Share of In replaced by Al needed for a given longitudinal speed of sound in InAs (zinc blende)

Which share of In replaced by Al gives InAs (zinc blende) a longitudinal speed of sound of 4.09 km/s, to within 0.09 km/s? PBEsol runs in Quantum ESPRESSO settle this. The accessible settings are limited to 0, 25, 50, 75 and 100 %.

At 75 % the first run gives 5.20 km/s.

Since the value is too high and the direction is not yet known, the next run is at 25 %. It gives 4.36 km/s.

By a straight line through the last two points, the target lies at about 9 %. 0 % is nearest and gives 4.04 km/s.

That is within the tolerance. The search stops here, after three runs.